Target: a band gap of 1.90 eV, within 0.09 eV, among 14 crystals that contain gallium. Each candidate is calculated separately with PBE in SIESTA 5.4.2. All structures had been relaxed with PBEsol before these calculations.

Each candidate is listed with its mean atomic mass, which is already known.

| candidate | mean atomic mass (u) |
|---|---|
| ScGa2InO6 (P-3m1) | 40 |
| YAlGaN3 (C2/m) | 38 |
| Al5GaSb6 (Pm) | 78 |
| AlGaIn2O6 (P-6m2) | 42 |
| Ga3InO6 (R-3) | 42 |
| Ga2InSbAs2 (P3m1) | 88 |
| AlGa4Sb5 (R3m) | 91 |
| Al3Ga2As4P (I-4m2) | 55 |
| ZnGa4CdO8 (F-43m) | 42 |
| ScAl2GaO6 (R3) | 26 |
| GaAl3As4 (Cm) | 56 |
| Mn3Ga (Cmcm) | 59 |
| GaAlN2 (P2/m) | 31 |
| Sc4Al3GaN8 (Pm) | 28 |

Among crystals that contain gallium, a higher mean atomic mass mostly goes with a smaller band gap, according to earlier results. The choice of the next candidate follows this trend.

1. Starting with Ga2InSbAs2 gives 0.00 eV.
2. The value is below the target. The next candidate, Al3Ga2As4P, has a lower mean atomic mass (55 u) and gives 1.32 eV.
3. Since the result falls short of the target, the search turns to AlGaIn2O6, whose mean atomic mass is lower, at 42 u. Its result is 1.87 eV.

With a deviation from 1.90 eV inside the tolerance, this crystal is the one sought.